Sought here is the biaxial strain in the (001) plane at which HfMoO5 (Pm) attains a mean nearest-neighbour distance of 1.8942 Å, within 0.0006 Å, as calculated with PET-OMat-S+D3(BJ) in UPET. For this search, the permitted settings are -1.5, -0.75, 0, +0.75 and +1.5 % and no others.

Starting at 0 %, the calculation yields 1.8897 Å. It is known that stretching a crystal usually moves its atoms apart. As the current value is too low, the next setting is +0.75 %, and it gives 1.8921 Å.

The last two runs, joined by a straight line, point to about +1.41 %. Taking the nearest setting, +1.5 %, gives 1.8944 Å. This lies within the tolerance, and the search ends here.

Below, the runs appear in the sequence in which they were carried out.

| strain (%) | mean nearest-neighbour distance (Å) |
|---|---|
| 0 | 1.8897 |
| 0.75 | 1.8921 |
| 1.5 | 1.8944 |